One candidate at a time, calculations with SevenNet-l3i5+D3(BJ) in SevenNet 0.13.0 determine the density until one of 13 crystals of space group R3m gives 5.1 g/cm³ within 0.2 g/cm³. For every candidate, the mean atomic mass is already known and appears in the table.

```
candidate	mean atomic mass (u)
LiScH2F2	15.3
As2Te2O	84.2
ScGaO3	32.5
BaMgTeSe	92.1
Mg2PCl	28.8
Mg4Cd3Se3S4	57.1
BiSbTe2Se	133.0
Sb2TeSe2	105.8
MgCd4O5	55.4
ScAgTe2	102.0
GaInAsP	72.6
MoTeS	85.2
Mg2PI	51.6
```

The search relies on a trend from earlier results for crystals of space group R3m: where the mean atomic mass is higher, the density is mostly higher as well. Starting with ScGaO3, the search obtains 4.6 g/cm³. The result falls short of the target. The search moves to a higher mean atomic mass and takes Mg2PI (51.6 u), which gives 3.0 g/cm³. The result for Mg2PI moves away from the target, against the rule of thumb, so the mean atomic mass does not settle the matter alone. Since the value lies below the target, the search picks MoTeS, whose mean atomic mass of 85.2 u is higher. It gives 7.0 g/cm³. The last two results, joined by a straight line, point to a mean atomic mass of about 69.2 u. GaInAsP (72.6 u) lies nearest and gives 5.0 g/cm³. With this match, the search concludes after four runs.